Strain along [0001] under uniaxial stress required for a target mean nearest-neighbour distance in TiMoN2 (P-6m2)

To find the strain along [0001] under uniaxial stress giving TiMoN2 (P-6m2) a mean nearest-neighbour distance of 2.1622 Å (tolerance 0.0005 Å), a series of PBE calculations was run in VASP. Only the settings 0, +0.5, +1 and +1.5 % can be run.

The first run, at +1 %, gives 2.1587 Å. The current result is too low. Since stretching a crystal usually moves its atoms apart, the next run uses +1.5 %, on the side this indicates. It gives 2.1619 Å. The deviation from the target is within the tolerance, which ends the search.